Among 12 sulfur-doped crystals, a crystal with a gap between filled and empty levels of 3.9 eV, within 0.2 eV, was sought. Candidates were calculated one after another using r2SCAN in the unnamed plane-wave code.

Earlier calculations had already given distance to the site's neighbours for every candidate. These values are listed below.

```
candidate	crystal structure	defect	mean distance to neighbours (Å)
Ba3SiO5	I4/mcm	S-doped, cell of 36 atoms	2.1033
Ga4GeO8	C2/m	S-doped, cell of 39 atoms	2.2882
TaNbP2	Imm2	S-doped, cell of 36 atoms	2.5373
MgTe	R3m	S-doped, cell of 24 atoms	2.5256
TaP	I4_1md	S-doped, cell of 36 atoms	2.5341
Si2Ge3SnN8	Pm	S-doped, cell of 28 atoms	2.2866
NbAlO4	C2/m	S-doped, cell of 48 atoms	2.1997
BaGeB2O6	R-3	S-doped, cell of 40 atoms	1.8216
CdCuAgSnSe4	I-4	S-doped, cell of 40 atoms	2.4602
TiO2	P4_2/mnm	S-doped, cell of 24 atoms	2.3128
Ca3SiO	Imma	S-doped, cell of 30 atoms	2.5962
ZnGeO3	R3c	S-doped, cell of 40 atoms	2.1899
```

The choice was guided by earlier results for sulfur-doped crystals: in most of them, a larger distance to the site's neighbours came with a smaller gap between filled and empty levels.

The first candidate was S-doped MgTe, with a gap between filled and empty levels of 2.9 eV.

Since the last result fell short of the target, S-doped TiO2 was tried next, as its distance to the site's neighbours of 2.3128 Å was smaller. It gave 1.8 eV.

The result for S-doped TiO2 moved away from the target, against the rule of thumb, so distance to the site's neighbours was not all that counted. The search continued. To bring the value up toward the target, S-doped Ba3SiO5 was taken next for its smaller distance to the site's neighbours of 2.1033 Å. The result was 4.0 eV.

The tolerance was met with this crystal, and the search ended.